### Finding the pressure that gives Ga2FeTe4 (P-42m) a chosen mean nearest-neighbour distance

The task is to find the pressure at which Ga2FeTe4 (P-42m) has a mean nearest-neighbour distance of 2.5431 Å, to within 0.0040 Å. The calculations use PBE in VASP. Only the following settings are available for runs: 0, 1.5, 3 and 6 GPa.

We begin at 0 GPa and obtain 2.6228 Å.

The value so far is too high. Since pressure usually brings the atoms closer together, the next setting should be 1.5 GPa. The run at 1.5 GPa gives 2.5977 Å.

A straight line through the last two runs reaches the target at about 4.8 GPa. The nearest available setting is 6 GPa, which gives 2.5421 Å.

This result is close enough to the target of 2.5431 Å, and we stop here after three runs.